The aim is to find, among 11 films that contain yttrium, a crystal with a band gap of 2.94 eV within 0.20 eV. Candidates are calculated one after another with PBEsol in Quantum ESPRESSO. For each candidate, the mean nearest-neighbour distance is already available from earlier calculations.

| candidate | crystal structure | film | mean nearest-neighbour distance (Å) |
|---|---|---|---|
| YNi(001) | Pnma | 13.5 Å | 2.61 |
| LaYO3(010) | C2/m | 7.6 Å | 2.22 |
| YMgAu2(110) | – | 9 Å, Y at the surface | 2.84 |
| LaY3O6(010) | Cm | 5.5 Å | 2.17 |
| YVO4(100) | I4_1/amd | 10.7 Å | 1.79 |
| YSb(001) | rock salt | 9.2 Å | 3.01 |
| Ba2YNbO6(110) | Fm-3m | 5.9 Å | 2.11 |
| Y2Sc2InN5(110) | I4mm | 4.7 Å | 2.19 |
| YScN2(110) | P4/mmm | 11.7 Å | 2.26 |
| Y2Si2O7(010) | P2_1/c | 16.2 Å | 1.74 |
| KYF4(11-20) | R-3m | 4.0 Å | 2.21 |

Earlier results indicate that, for films that contain yttrium, the band gap is mostly smaller where the mean nearest-neighbour distance is larger. The choice of candidates follows this pattern. The search begins with YSb(001). Its band gap is 0.00 eV. Too low. A smaller mean nearest-neighbour distance should help, so YNi(001) (2.61 Å) comes next and yields 0.00 eV. This is too low, so a crystal with a smaller mean nearest-neighbour distance is tried next: Ba2YNbO6(110), whose mean nearest-neighbour distance is 2.11 Å. It gives 2.39 eV. Since the value is too low, we turn to YVO4(100), with a smaller mean nearest-neighbour distance of 1.79 Å. The result is 2.77 eV. This crystal meets the target within the tolerance, which ends the search after four runs.